### Hunting for a particular ionisation energy among films with (001) faces

Calculations with PBE0@PBE in GPAW 26.7.0, made one candidate at a time, are used to find which of 10 films with (001) faces reaches an ionisation energy of 5.4 eV, within 0.1 eV. Before any of these values were calculated, the structures were relaxed using PBEsol. Earlier calculations already give the band gap of each candidate, as the table below shows.

| candidate | crystal structure | film | band gap (eV) |
|---|---|---|---|
| AgCl(001) | rock salt | 10.9 Å | 3.33 |
| LaSbO4(001) | Pbcn | 7.7 Å | 4.65 |
| Si3Ge(001) | P2/m | 13.4 Å, H-capped | 1.97 |
| Zr3S2O4(001) | – | 8 Å, S at the surface | 3.40 |
| AlN(001) | rock salt | 10.1 Å | 5.14 |
| TaAlO4(001) | C2/m | 18.5 Å | 6.45 |
| WPbO4(001) | I4_1/a | 9.0 Å | 5.08 |
| SiO2(001) | P4_32_12 | 4.6 Å | 4.39 |
| SiGe(001) | C2/m | 13.4 Å, H-capped | 2.26 |
| ZrHfO4(001) | P2_1 | 5.2 Å | 5.12 |

Looking at earlier results for films with (001) faces, a larger band gap generally comes with a higher ionisation energy. This trend, limited to films with (001) faces, shapes the search. First up is ZrHfO4(001): its ionisation energy comes out at 6.2 eV. Too high, so we turn to a smaller band gap, choosing SiO2(001) (4.39 eV), which gives 8.3 eV. Here the rule of thumb fails: the value for SiO2(001) moves away from the target, so the band gap cannot be all that matters. The search carries on. To bring the value down, the next choice has a smaller band gap: Si3Ge(001), at 1.97 eV, giving 5.1 eV. A linear estimate from the two latest results places the target at about 2.20 eV in band gap. SiGe(001), at 2.26 eV, is the closest remaining candidate, giving 5.4 eV. That settles it: this is the crystal that meets the target of 5.4 eV.